# Target elastic constant C11 within crystals of four elements

Among 14 crystals of four elements, the search looks for an elastic constant C11 of 105 GPa, within 10 GPa. Each candidate is calculated in turn with PBEsol in VASP 6.6.1. The table lists the formation energy of every candidate, taken from earlier calculations.

```
candidate    structure  formation energy (eV/atom)
Ba2CoWO6         Fm-3m                      −2.419
LaMg2TaO6          R-3                      −2.987
Tl2CuAgTe4         I-4                      −0.071
YTaGe2O8           I-4                      −2.525
MgTiGaIr         F-43m                      −0.580
Sr2H2BrCl         P4mm                      −1.567
ZnCdNiSn          P3m1                      −0.044
AlGa3Sb2As2      P-4m2                      −0.184
TiAlCuPt         F-43m                      −0.726
Zn2CdHgS4         P3m1                      −0.570
GaB5As3P3         P3m1                      −0.094
AlGaIn2O6        P-6m2                      −2.101
HfTiPb2O6         P4mm                      −2.536
Y2ScGaN4          R-3m                      −1.437
```

Guide for crystals of four elements, from earlier results: a higher formation energy mostly comes with a lower elastic constant C11.

First: MgTiGaIr, with an elastic constant C11 of 191 GPa.

Above the target. A higher formation energy is tried with ZnCdNiSn (−0.044 eV/atom), which gives 104 GPa.

This is the crystal the search was for, and no further candidate is checked.